Search among crystals of space group Pnma for a target volume per atom

The aim is to find, among 13 crystals of space group Pnma, one with a volume per atom of 16.6 Å³, within 0.4 Å³. Candidates are calculated one after the other with PBE in VASP 6.6.1.

The following table gives the mean atomic mass of each candidate, known before the search.

```
candidate   mean atomic mass (u)
Tb2FeGe3                    98.6
Ni2PbAs                     99.9
ZrCoGe                      74.3
Mn2FeSn2                    80.6
YAlO3                       32.8
Ca2DyCoSb3                  95.3
Cr2NiSn2                    80.0
HoMnGe                      97.5
VFeP                        45.9
Tb2ErCoGe2                 114.9
NbNiP                       60.9
CoGe                        65.8
HfCoAs                     104.1
```

Previous results on crystals of space group Pnma indicate that the volume per atom is mostly larger when the mean atomic mass is higher. This trend directs the search.

Run 1: Tb2ErCoGe2, with a volume per atom of 22.2 Å³. Too high. A crystal with a lower mean atomic mass is chosen, Mn2FeSn2 (80.6 u), and gives 16.6 Å³. The crystal meets the criterion, so no further candidate is needed. Total: two runs.